The question is at which pressure the maximum zone-centre phonon frequency without LO shift of Al (P6_3/mmc) reaches 367.99 cm⁻¹, within 3.00 cm⁻¹. I answer it with LDA calculations in VASP 6.6.1. Keep in mind that the setup allows 0, 1.5, 3 and 6 GPa and nothing else.

The first result, at 0 GPa, is 317.14 cm⁻¹. A value below the target came from the very first run, which used an extreme setting. Only the settings on the opposite side are left, and 3 GPa is tried next, giving 348.39 cm⁻¹.

A straight line through the last two runs reaches the target at about 4.9 GPa. The nearest setting available is 6 GPa, and it gives 368.91 cm⁻¹. It falls within the tolerance, which ends the search after three runs.